Searching crystals that contain arsenic for a target density

The target is a density of 4.159 g/cm³, with a tolerance of 0.100 g/cm³, among 12 crystals that contain arsenic. Each candidate is calculated in turn with PET-OMAD-S+D3(BJ) in UPET.

Below, each candidate is shown with its mean atomic mass, which is available in advance.

| candidate | structure | mean atomic mass (u) |
|---|---|---|
| RbZn2AsSe | I-4m2 | 74.0 |
| Al2GaIn2As5 | R3m | 72.8 |
| AlInSbAs | Pmm2 | 84.6 |
| NbAs | I4_1md | 83.9 |
| Al3As2N | P3m1 | 40.8 |
| GaIn3As3P | R3m | 83.7 |
| Al2In4B2Sb3As5 | C2 | 79.7 |
| Ca3Ag3Sb2As | P-62m | 84.7 |
| GaB4As2N3 | Cm | 30.5 |
| Al2SbAs | P3m1 | 62.7 |
| Al3SbAsP | Imm2 | 51.4 |
| Al3InAs2P2 | P1 | 50.9 |

Within crystals that contain arsenic, earlier results point to a higher density for those with a higher mean atomic mass, in most cases. This serves as a guide in the search. First in line is Al3As2N, with a density of 3.802 g/cm³. Since the value is below the target, a candidate with a higher mean atomic mass is chosen: Al3SbAsP, at 51.4 u. Its result is 3.676 g/cm³. This does not fit the rule of thumb: the result for Al3SbAsP is further from the target, showing that mean atomic mass alone does not settle it. The search continues. Since the value is below the target, a candidate with a higher mean atomic mass is chosen: Al2SbAs, at 62.7 u. Its result is 4.146 g/cm³. This is the crystal that was looked for, so the search ends here.